**Finding the right biaxial strain in the (10-10) plane for a target strain normal to the plane of MnFeAs (P-62m)**

At what biaxial strain in the (10-10) plane is the strain normal to the plane of MnFeAs (P-62m) equal to 1.25 %, within 0.30 %? We settle this with PBE calculations in GPAW 26.7.0. Keep in mind that the runs are limited to -3, -1.5, +1.5 and +3 %.

A first run at +1.5 % comes out at -1.40 %. The current value is too low. From physics, a crystal that is stretched in a plane usually gets thinner across it, so the search moves on to -3 %. The result is 2.97 %.

From a linear estimate, the target should lie near -1.2 %. The closest setting available is -1.5 %, giving 1.45 %. That is within the tolerance, so the search ends here after three runs.